This entry determines the pressure at which the density of Zr3WMo2N6 (P3m1) reaches 9.31 g/cm³, within 0.03 g/cm³, using PBE calculations in VASP 6.6.1. The data cover the settings 0, 5, 10, 15 and 20 GPa and no others.

The search begins at 0 GPa, with a result of 9.00 g/cm³. At this point the value is too low. From physics, pressure raises the density, so 5 GPa comes next, with a result of 9.16 g/cm³. The last two runs, joined by a straight line, point to roughly 9.7 GPa. 10 GPa is the closest setting available and yields 9.31 g/cm³. That result meets the target of 9.31 g/cm³ within the tolerance, so no further runs are needed.